**Tuning the volume per atom of CaCN2 (R-3m) through the strain along [0001] under uniaxial stress**

We look for the strain along [0001] under uniaxial stress that brings the volume per atom of CaCN2 (R-3m) to 14.386 Å³ (tolerance 0.008 Å³), calculating with PBEsol in SIESTA. The available settings are 0, +1.5, +3 and +4.5 %, and no others.

The search begins at +1.5 %, with a result of 14.431 Å³. We are too high at the moment. Since stretching a crystal usually gives it more volume, 0 % is the sensible next step. It comes out at 14.389 Å³. That matches 14.386 Å³ within the tolerance, so no more runs are needed.